Selecting from crystals that contain lead by their band gap

Among 11 crystals that contain lead, which one reaches a band gap of 2.017 eV within 0.100 eV? The band gap is calculated for a single candidate at a time, using AM05 in VASP 6.6.1. All structures used here had first been relaxed with r2SCAN.

For every candidate we already know the mean atomic mass, given in the following table.

<table>
<tr><th>candidate</th><th>structure</th><th>mean atomic mass (u)</th></tr>
<tr><td>Pb2SO5</td><td>C2/m</td><td>65.81</td></tr>
<tr><td>Pb4TeSO10</td><td>Cm</td><td>71.78</td></tr>
<tr><td>ScPbBiTe4</td><td>I-4m2</td><td>138.79</td></tr>
<tr><td>CaZr2PbO6</td><td>P4/mmm</td><td>52.57</td></tr>
<tr><td>CaSn2PbO6</td><td>P4/mmm</td><td>58.07</td></tr>
<tr><td>GaPbBiTe4</td><td>I-4m2</td><td>142.33</td></tr>
<tr><td>CaTi2PbO6</td><td>P4/mmm</td><td>43.90</td></tr>
<tr><td>Ge2SnPb</td><td>Pm</td><td>117.79</td></tr>
<tr><td>ScTaPb2O6</td><td>P4/mmm</td><td>73.63</td></tr>
<tr><td>SrHf2Si6PbO18</td><td>P312</td><td>39.58</td></tr>
<tr><td>CaHf2PbO6</td><td>P4/mmm</td><td>70.03</td></tr>
</table>

Within crystals that contain lead, earlier results show the mean atomic masses and band gaps mostly moving in opposite directions, with a higher mean atomic mass usually meaning a smaller band gap. This is what guides our choice.

1. Starting with ScPbBiTe4, we get 0.000 eV.
2. The value is too low. ScTaPb2O6 has a lower mean atomic mass, namely 73.63 u, so it comes next, giving 2.044 eV.

The value agrees with the target within the tolerance, and the search is complete after two runs.